Question: what biaxial strain in the (001) plane gives Bi2Sb2P3I3 (Cm) an in-plane stress of -0.55 GPa, within 0.05 GPa? The runs below use PBE+D3(BJ) as implemented in GPAW 26.7.0. The settings I can compute are limited to -1, -0.5, +0.5 and +1 %.

The first run, at +0.5 %, gives 0.23 GPa.

My current result is too high, and more stretching needs more tensile stress. I therefore chose -1 % and obtained -0.55 GPa. It matches the target of -0.55 GPa within the tolerance. Search complete.